Target: formation energy of -1.2978 eV/atom, tolerance 0.1000 eV/atom, among 10 crystals that contain yttrium. Formation energy is computed per candidate, using mBEEF in VASP. Earlier calculations supply mean nearest-neighbour distance for all candidates, listed below.

| candidate | mean nearest-neighbour distance (Å) |
|---|---|
| LaLu2YO6 (P4/mmm) | 2.2679 |
| LaYAl2O6 (P4/mmm) | 2.0101 |
| LaYSc2O6 (P4/mmm) | 2.1758 |
| YScIn2N4 (P2/m) | 2.3203 |
| LaYSe3 (Pnma) | 2.8568 |
| LaYTi2O6 (P4/mmm) | 2.0987 |
| LaYIn2O6 (P4/mmm) | 2.2231 |
| La3YO (Pm-3m) | 2.8008 |
| YAgO2 (R-3m) | 2.1144 |
| YScIn2N4 (R3m) | 2.3265 |

The choice follows a trend seen before in crystals that contain yttrium. A larger mean nearest-neighbour distance there mostly means a higher formation energy.

Starting with LaYTi2O6, the formation energy comes out as -3.3339 eV/atom. This lies below the target. A crystal with a larger mean nearest-neighbour distance is tried next: La3YO, at 2.8008 Å. The result is -1.2368 eV/atom. Match found after two runs: this is the crystal that was sought.